For Mo4Se7S (P3m1), we search for the biaxial strain in the (0001) plane that gives a minimum direct gap of 1.00 eV within 0.02 eV, using r2SCAN+D3(BJ) in VASP. For this question, the data set offers runs at -2, -1, 0, +1 and +2 % and nowhere else.

The first run, at -1 %, gives 1.12 eV. That is too high, and one run does not show which way to go, so a second run follows at -2 %. It gives 1.23 eV. A linear estimate from the last two runs puts the target near +0.1 %. We run at 0 %, the closest setting available, and obtain 1.01 eV. The result is close enough to the target, and no further run is needed.